The density of Ca2MgP2H4O10 (P-1) depends on the biaxial strain in the (001) plane. The setting at which it reaches 2.87 g/cm³, within 0.01 g/cm³, is located here by calculations with MACE-MPA-0 in MACE 0.3.16. Only the settings -2, -1, 0, +1 and +2 % are accessible to calculation.

The first run, at 0 %, gives 2.83 g/cm³.

The value obtained so far is too low. Since stretching a crystal usually lowers its density, the next run is made at -1 %, which gives 2.87 g/cm³.

The deviation from the target is within the tolerance, and the search ends here.